The aim is to find the biaxial strain in the (110) plane at which the mean nearest-neighbour distance of Zn2HgSn3P6 (P-4m2) reaches 2.4759 Å, within 0.0020 Å. Calculations with PET-MAD-S 1.6 in UPET 0.3.1 are used. Results can be obtained for -2, -1, 0, +1 and +2 %, but not for intermediate or other settings.

A first run at 0 % gives 2.4596 Å. The value so far is too low. Since stretching a crystal usually moves its atoms apart, the next setting is +1 %, which gives 2.4672 Å.

A straight line through the two latest results meets the target near +2.1 %, so +2 % is run next. It gives 2.4752 Å. With the target of 2.4759 Å met within tolerance, no further run is needed. The search took three runs.